Finding a given density among crystals that contain vanadium

The aim is to identify, among 12 crystals that contain vanadium, a crystal with a density of 4.4 g/cm³ within 0.3 g/cm³, calculating the density of one candidate after another with r2SCAN in VASP.

Already known for all of them, the mean atomic mass is shown in the following table.

| candidate | structure | mean atomic mass (u) |
|---|---|---|
| TaNbVN3 | Pm | 61 |
| LaVO3 | R-3c | 48 |
| VGa | P4/mmm | 60 |
| VPdPt | Fddd | 117 |
| V2AlB2 | Cmmm | 30 |
| VWN | Cm | 83 |
| Hf2V2Si3Ge | Pm | 77 |
| TaV2CN2 | Amm2 | 54 |
| VO2 | P2_1/c | 28 |
| V2O | C222 | 39 |
| VWN2 | P-6m2 | 66 |
| TiV3O8 | P2/m | 27 |

For crystals that contain vanadium, earlier calculations indicate that where the mean atomic mass is higher, the density is mostly higher as well. This trend steers the search.

Starting with LaVO3, the calculation gives 6.6 g/cm³.

The value is too high, which points to a lower mean atomic mass. The next choice, VO2 at 28 u, yields 5.0 g/cm³.

As the result is too high, the search moves to a lower mean atomic mass and takes TiV3O8 (27 u), which comes out at 4.6 g/cm³.

The value is close enough to the target of 4.4 g/cm³, so the search ends with this crystal.